### Finding the strain along [110] under uniaxial stress at which ZrTiO4 (I-4m2) reached a chosen band gap

We searched for the strain along [110] under uniaxial stress at which ZrTiO4 (I-4m2) had a band gap of 2.213 eV, allowing a deviation of 0.006 eV. All runs used LDA in SIESTA. We could only run calculations at -2.4, -1.2, 0, +1.2 and +2.4 %, so we limited the search to these settings.

At +1.2 %, the first calculation gave 2.176 eV. The result was too low. With only one point we could not know which way to go, so a second run at -1.2 % followed. It gave 2.233 eV. A straight line through the last two runs reached the target at about -0.4 %. The nearest setting available was 0 %, which gave 2.210 eV. Since this was close enough to the target of 2.213 eV, no further runs were needed.

To review the procedure, the table below shows every run in the order in which it was performed.

```
strain (%)	band gap (eV)
1.2	2.176
-1.2	2.233
0	2.210
```